Search over 10 crystals that contain silicon. Target Fermi velocity: 3.107 ×10⁵ m/s within 0.200 ×10⁵ m/s. Each candidate is a separate PBEsol calculation in VASP.

Known mean nearest-neighbour distances from earlier calculations, listed by candidate:

```
candidate     structure  mean nearest-neighbour distance (Å)
HfVSi2             R-3m                                 2.52
SiSn          rock salt                                 2.79
TaNiSi     half-Heusler                                 2.43
SiSn2Pb             R3m                                 2.69
NbNiSi2           I-4m2                                 2.50
Ag2HgSi           F-43m                                 2.85
ZnRu2Si          P4/mmm                                 2.52
ZrSiN2           P4/mmm                                 2.22
In2Si      antifluorite                                 2.88
HfMoSiN             R3m                                 2.27
```

The search relies on earlier results for crystals that contain silicon. In these, the Fermi velocity is mostly higher where the mean nearest-neighbour distance is larger. The search starts with NbNiSi2, which gives 4.227 ×10⁵ m/s. The result is above the target. HfMoSiN has a smaller mean nearest-neighbour distance (2.27 Å) and is tried next. It gives 3.123 ×10⁵ m/s. The target was 3.107 ×10⁵ m/s. This crystal meets it. No further candidates are needed.